We look for the biaxial strain in the (001) plane that brings the in-plane stress of MgF2 (rutile) to −1.3 GPa, within 0.2 GPa, using PBE+D3(BJ) calculations in GPAW. We can compute the crystal only at -1, -0.5, +0.5 and +1 %.

We start at −0.5 % and obtain −0.9 GPa.

The current value is too high. It is known that more stretching needs more tensile stress, so the search shifts to −1 % and finds −1.9 GPa.

The target of −1.3 GPa lies between the results for −1 % and −0.5 %, two neighbouring settings, yet neither result falls within the tolerance. The closer one is −0.5 %, with −0.9 GPa. A straight line between the two results reaches the target at about −0.70 %.